### Selecting from crystals of space group Imm2 by density of states near the Fermi level

The question is which of 8 crystals of space group Imm2 has a density of states near the Fermi level of 0.393 states/eV per atom, within 0.020 states/eV per atom. The density of states near the Fermi level is calculated with PBEsol in Quantum ESPRESSO, one candidate at a time. Before these calculations, the structures were relaxed with r2SCAN. For all candidates, the mean atomic mass is known in advance:

| candidate | mean atomic mass (u) |
|---|---|
| Si2C | 22.7 |
| Cu2GeSe3 | 72.8 |
| Al3WN2 | 48.8 |
| HfNbW2Mo2 | 138.5 |
| Hf2Ta2NbC5 | 87.2 |
| WMo3N2 | 83.3 |
| Ti2Ta2NbC5 | 61.1 |
| ZrHfW2Mo2 | 138.2 |

Earlier results for crystals of space group Imm2 show that those with a higher mean atomic mass mostly have a higher density of states near the Fermi level. The choice of candidate follows this rule.

The calculation for Cu2GeSe3, taken first, yields 0.152 states/eV per atom.

Since the result is too low, ZrHfW2Mo2 is taken next, with its higher mean atomic mass of 138.2 u. It gives 0.488 states/eV per atom.

Since the result lies above the target, the next candidate should have a lower mean atomic mass. The choice is Hf2Ta2NbC5 (87.2 u), giving 0.309 states/eV per atom.

No untried candidate has a mean atomic mass between 87.2 u and 138.2 u, the interval indicated by the results and by the rule guiding the search. The search therefore stops, with the 0.309 states/eV per atom of Hf2Ta2NbC5 as the nearest result.